Search over thickness of a film with (001) faces for a target density of states near the Fermi level of ZrHf2C3 (Immm)

Using VASP with LDA, we change the thickness of a film with (001) faces for ZrHf2C3 (Immm) until its density of states near the Fermi level lies within 0.01 states/eV per atom of 0.31 states/eV per atom. No setting other than 4.9, 9.8, 14.6 and 19.5 Å can be run.

A first calculation at 4.9 Å yields 0.52 states/eV per atom. Since the first run, at an extreme setting, came out too high, the search can only move in one direction. 9.8 Å is next and yields 0.36 states/eV per atom.

Right direction, too small a step. The next run is further on, at 14.6 Å, and gives 0.31 states/eV per atom. That meets the target 0.31 states/eV per atom within the tolerance. Search complete after three runs.